## GaAs (wurtzite): strain along [0001] under uniaxial stress required for a given volume per atom

The question was at which strain along [0001] under uniaxial stress the volume per atom of GaAs (wurtzite) would be 23.578 Å³, with a tolerance of 0.020 Å³. It was answered by runs with PW91 in VASP. The available settings were limited to -0.75, 0, +0.75 and +1.5 %, and no runs were made at other values.

The search began at +1.5 %, where the calculation gave 23.953 Å³. 0 % was tried next and gave 23.691 Å³. It had been chosen because the value was too high and because stretching a crystal usually gives it more volume. A linear estimate from the last two runs gave about -0.65 %, and the calculation was therefore made at -0.75 %, the nearest setting, yielding 23.567 Å³. This was within the tolerance, and the search ended.

A record of all runs, kept in the order in which they were made, follows.

| strain (%) | volume per atom (Å³) |
|---|---|
| 1.5 | 23.953 |
| 0 | 23.691 |
| -0.75 | 23.567 |